At what thickness of a film with (10-10) faces does CrSb (NiAs type) reach a net spin moment per atom of 1.46 μB, to within 0.01 μB? I run WC calculations in SIESTA 5.4.2 to answer that. Before these calculations, PBEsol serves to relax the crystal structures. Keep in mind that the setup allows 3.4, 6.8, 10.3 and 13.7 Å and nothing else.

My first run is at 3.4 Å. It gives 1.58 μB.

The first run was made at an extreme of the available settings, and the value obtained was too high. Only the settings on one side therefore remain, and 10.3 Å is taken next. It gives 1.46 μB.

That is within the tolerance, and the search stops here.